### How to find the share of Se replaced by S that gives BiSbTe2Se (single layer) a wanted band gap

Our question is simple to state: what share of Se replaced by S brings the band gap of BiSbTe2Se (single layer) to 0.91 eV, to within 0.01 eV? Calculations with PBE in GPAW 26.7.0 will tell us. Before these calculations, the crystal structures had been relaxed with a different method, LDA. Runs are available at 0, 33.3, 66.7 and 100 % and at no other settings.

Our starting point is 33.3 %, which gives 0.85 eV. We are below the target, so we need a second point to see the trend. At 100 % we get 0.91 eV. This lies within the tolerance, so we are done.